Goal: find, among 9 crystals of four elements, a crystal whose minimum direct gap is 8.4 eV within 0.3 eV. Calculations use DSH in VASP 6.6.1, one candidate at a time. For the structures, a prior HSE06 relaxation was used.

For guidance, the table gives the known mean atomic mass of every candidate.

\begin{tabular}{lrr}
\hline
candidate & structure & mean atomic mass (u) \\
\hline
LaAlCu2O4 & C2/m & 44.6 \\
Cs2AgBiCl6 & Fm-3m & 79.5 \\
Li6PBrO5 & F-43m & 17.9 \\
Al4GaAs3P2 & I-4m2 & 46.4 \\
Li6PClO5 & F-43m & 14.5 \\
LaInAu2O4 & C2/m & 89.0 \\
SiSnPb2O8 & Immm & 57.4 \\
SiGe2SnO8 & Immm & 35.0 \\
Li6PIO5 & F-43m & 21.5 \\
\hline
\end{tabular}

Guiding the choice: in earlier results for crystals of four elements, those with a higher mean atomic mass mostly had a smaller minimum direct gap.

The search starts with Al4GaAs3P2, whose minimum direct gap comes out at 2.5 eV. Below target, so the next pick is Li6PClO5, whose mean atomic mass, 14.5 u, is lower. Result: 9.4 eV. The linear estimate from the last two results is a mean atomic mass of about 19.1 u. Of the crystals left, Li6PBrO5, at 17.9 u, is nearest, and it gives 9.0 eV. Too high. Next is Li6PIO5, which has a higher mean atomic mass (21.5 u), giving 8.6 eV. That matches the target within tolerance, and the search ends with this crystal.